Selecting from crystals of three elements by Debye temperature

Which of 9 crystals of three elements has a Debye temperature of 430.49 K, within 10.00 K? To answer this, we calculate the Debye temperature with SevenNet-l3i5 in SevenNet, one candidate at a time. For each candidate we already know the mean atomic mass, as the following table shows.

```
candidate        mean atomic mass (u)
Mn6AlSi (Pm-3)                   48.1
HfWN2 (P-6m2)                    97.6
Hf5Al2C3 (R-3m)                  98.2
Nb6InSn (Pm-3)                   98.9
Fe2CoNi (Pmma)                   57.3
Be2Cd3Te5 (R3m)                  99.3
Hf7NbN8 (C2/m)                   90.9
TiSi4C5 (R3m)                    22.0
Ta6Si2B (P-62m)                 128.1
```

Earlier results for crystals of three elements show that those with a higher mean atomic mass mostly have a lower Debye temperature, and this guides the choice of candidates. For the first candidate, Be2Cd3Te5, the Debye temperature is 175.49 K. Below the target: a lower mean atomic mass is needed, and Mn6AlSi, at 48.1 u, gives 565.59 K. A straight line through the last two results puts the target at a mean atomic mass of about 65.8 u. Of the remaining candidates, Fe2CoNi comes nearest, with 57.3 u, and gives 425.88 K. This crystal therefore meets the target, and the search stops after three runs.